For VZn3 (Cu3Au type), the minimum optical phonon frequency depends on the pressure. Using PET-OMAD-S in UPET 0.3.1, we search for the pressure that gives 175.6 cm⁻¹, within 1.0 cm⁻¹. Consider only 0, 2, 4 and 8 GPa, since runs at any other setting are not possible here.

We begin at 2 GPa and obtain 161.6 cm⁻¹. This is too low. One run does not show which direction raises the value, so a second run is made at 4 GPa. It gives 167.6 cm⁻¹. A linear estimate based on the last two runs gives about 6.7 GPa. At 8 GPa, the nearest available setting, the result is 175.8 cm⁻¹. The value is accepted. In total, three runs were made.